A target band gap among crystals of three elements

Among 8 crystals of three elements, a crystal with a band gap of 1.282 eV within 0.200 eV is sought. The band gap is calculated for one candidate at a time, with HSE06 in VASP. The crystal structures had been relaxed beforehand with PBEsol.

For every candidate, the mean atomic mass is available in advance, as listed here.

| candidate | structure | mean atomic mass (u) |
|---|---|---|
| Zn5TeS4 | R3m | 58 |
| ScAlO3 | P3m1 | 24 |
| Y7GaN8 | P-6m2 | 50 |
| Li2PbO3 | C2/c | 45 |
| FeSbI | Pmn2_1 | 102 |
| NiHgF3 | cubic perovskite | 63 |
| Hf2GeO6 | C222 | 58 |
| Cd5TeSe4 | Imm2 | 101 |

For crystals of three elements, earlier results indicate that the band gap is mostly smaller where the mean atomic mass is higher. Candidates are chosen accordingly.

Calculation of the first candidate, FeSbI, yields 0.981 eV. With the result too low, Cd5TeSe4 is calculated next, as its mean atomic mass of 101 u is lower. The value obtained is 1.313 eV. This result is close enough to 1.282 eV, and the crystal is taken as the one sought. In total, two runs were made.